Among 8 crystals of space group Pmn2_1 that contain arsenic, a crystal with a maximum zone-centre phonon frequency without LO shift of 269 cm⁻¹ (tolerance 6 cm⁻¹) is sought. Candidates are calculated one after the other with PBE using VASP 6.6.1.

The table below lists the candidates together with their mean nearest-neighbour distance, as obtained in earlier calculations.

\begin{tabular}{lr}
\hline
candidate & mean nearest-neighbour distance (Å) \\
\hline
Mo2AsP & 2.49 \\
FeSbAs & 2.44 \\
AlNi2As & 2.37 \\
In2AsN & 2.31 \\
RuAsP & 2.36 \\
Al3AsP2 & 2.40 \\
OsAsP & 2.36 \\
RuSbAs & 2.53 \\
\hline
\end{tabular}

For crystals of space group Pmn2_1 that contain arsenic, a lower maximum zone-centre phonon frequency without LO shift has mostly been found together with a larger mean nearest-neighbour distance in earlier results, and candidates are chosen on this basis. The first crystal calculated is OsAsP, with a maximum zone-centre phonon frequency without LO shift of 465 cm⁻¹. As the value lies above the target, RuSbAs is selected, having a larger mean nearest-neighbour distance of 2.53 Å. It gives 272 cm⁻¹. This crystal is accordingly taken as the one that was looked for, and no further crystals are examined.